The task is to find, among 15 crystals that contain tin, a crystal with an effective electron mass of 0.508 mₑ within 0.020 mₑ. We use PBE in CP2K 2026.2 and treat the candidates one by one. All structures enter these calculations after a prior relaxation with r2SCAN.

The table below lists the band gap for every candidate, taken from earlier calculations.

| candidate | band gap (eV) |
|---|---|
| Sn4Te2SeS (Pm) | 0.572 |
| Si2GeSnS8 (P3) | 0.831 |
| Y2SiSnO7 (Cm) | 3.855 |
| ZrSnPb2O6 (P4/mmm) | 2.325 |
| Hf4SiGeSn2O16 (P-4m2) | 3.419 |
| Zn2CdSn3Se3S3 (P31m) | 0.585 |
| SrSn6N8 (Imm2) | 1.635 |
| Si2GeSnO8 (P3m1) | 2.998 |
| BaHf2SnO6 (P4/mmm) | 2.821 |
| KLaSn2O6 (P4/mmm) | 1.296 |
| MgCdSn2O6 (R3) | 1.752 |
| SiGeSn2O8 (Imm2) | 1.753 |
| BaTi2SnO6 (Amm2) | 1.768 |
| MgSc2SnO6 (Imm2) | 1.645 |
| SiGeSnO6 (P1) | 3.136 |

For crystals that contain tin, previous results indicate that band gap and effective electron mass mostly rise together, so that a larger band gap points to a larger effective electron mass. This serves as a guide in the search. We take MgCdSn2O6 first and obtain an effective electron mass of 0.224 mₑ. Since the result falls short of the target, the next candidate has a larger band gap. We take SiGeSnO6 (3.136 eV) and find 0.482 mₑ. From a linear estimate through the last two points, the target requires a band gap near 3.275 eV. The nearest remaining candidate is Hf4SiGeSn2O16, at 3.419 eV, which gives 0.506 mₑ. With this crystal the search reaches its goal. It takes three runs in all.